At which biaxial strain in the (100) plane does NiAg5Sn2 (Pmmn) reach a volume per atom of 16.89 Å³, within 0.03 Å³? Runs with PBEsol in VASP 6.6.1 answer this. Only -1.6, -0.8, 0, +0.8 and +1.6 % are open for calculation.

Run 1: -0.8 %, result 17.03 Å³.
Current result: too high. Because stretching a crystal usually gives it more volume, -1.6 % is the setting to try next. The run gives 16.90 Å³.
This result is close enough to 16.89 Å³, and the search ends.